Determination of the share of O replaced by S at which Ca3SiO (Imma) attains a specified distance to the site's neighbours

The aim is a distance to the site's neighbours of 2.602 Å (tolerance 0.003 Å) for Ca3SiO (Imma), to be reached by adjusting the share of O replaced by S. All runs are carried out with UPET at the PET-OMat-S level. Only the settings 0, 8.33, 12.5 and 25 % can be used for runs.

A first calculation is made at 25 %, with the result 2.656 Å.
At the outermost setting used in the first run, the value came out too high, which leaves only the settings on one side. Of these, 8.33 % is taken next and gives 2.594 Å.
As the target is enclosed by the runs at 8.33 % and 25 %, the intermediate setting 12.5 % is chosen. It gives 2.601 Å.
Accordingly, 12.5 % is the setting sought, with a value of 2.601 Å.
Interpolating between the runs, a value of exactly 2.602 Å is expected at about 12.73 %.